Calculations with PBEsol in GPAW 26.7.0, made for one candidate at a time, are to find which of 9 crystals that contain zirconium has a density of states near the Fermi level of 0.72 states/eV per atom, within 0.04 states/eV per atom.

The table below lists the mean nearest-neighbour distance of each candidate, taken from calculations made earlier.

| candidate | structure | mean nearest-neighbour distance (Å) |
|---|---|---|
| ZrGe2 | Cmcm | 2.675 |
| ZrSi | Cmmm | 2.735 |
| ZrTl | P4/nmm | 3.009 |
| ZrRuPb2O6 | Fm-3m | 2.144 |
| Zr2HfWSi4 | Pm | 2.543 |
| ZrMoC2 | P-6m2 | 2.202 |
| ZrMn2 | cubic Laves | 2.592 |
| ZrCuH6 | R-3m | 1.852 |
| Zr3HfC4 | Pm-3m | 2.326 |

For crystals that contain zirconium, previous results indicate that the density of states near the Fermi level is mostly higher where the mean nearest-neighbour distance is larger. The search uses this to select candidates.

First, Zr3HfC4 is calculated. Its density of states near the Fermi level comes out as 0.14 states/eV per atom. Too low a result calls for a larger mean nearest-neighbour distance. The choice falls on ZrSi, whose mean nearest-neighbour distance is 2.735 Å, and it gives 0.46 states/eV per atom. To raise the value, a crystal with a larger mean nearest-neighbour distance is needed. ZrTl, with 3.009 Å, gives 1.16 states/eV per atom. After three runs, the search closes without a crystal of the required kind. The rule applied throughout, together with the values obtained, points to a mean nearest-neighbour distance between 2.735 Å and 3.009 Å, yet no remaining candidate lies in that range. Of the computed crystals, ZrSi comes nearest, with 0.46 states/eV per atom.